Finding the pressure that gives LiAlO2 (R-3m) a target minimum direct gap

For LiAlO2 (R-3m), we look for the pressure that gives a minimum direct gap of 6.612 eV within 0.020 eV, using PBEsol calculations in ABINIT. Runs are possible only at 0, 1.5, 3 and 4.5 GPa, and the search therefore stays within this set.

The first run, at 0 GPa, gives 6.416 eV. The value from the first run is too low. That run used an extreme setting, so the search moves to the one side left open and tries 1.5 GPa. The result is 6.520 eV.

A linear estimate from the last two runs places the target near 2.8 GPa. We run at 3 GPa, the closest setting available, and obtain 6.620 eV. This is close enough to the target of 6.612 eV, and the protocol ends after three runs.